For AlAs (zinc blende), the mean nearest-neighbour distance is to be brought to 2.460 Å within 0.001 Å by choosing the shear strain between [001] and [110]. Runs use PBE in VASP 6.6.1. Calculations are limited to 0, +1.5, +3 and +4.5 %.

The search begins at 0 %, which gives 2.482 Å. The first run used the setting at one end of the range, and its value was too high. Only settings on one side remain, so +3 % is next. It gives 2.467 Å. The last two runs, joined by a straight line, point to about +4.4 %. The run is made at +4.5 %, the nearest setting, and gives 2.460 Å. This is close enough, and the search ends.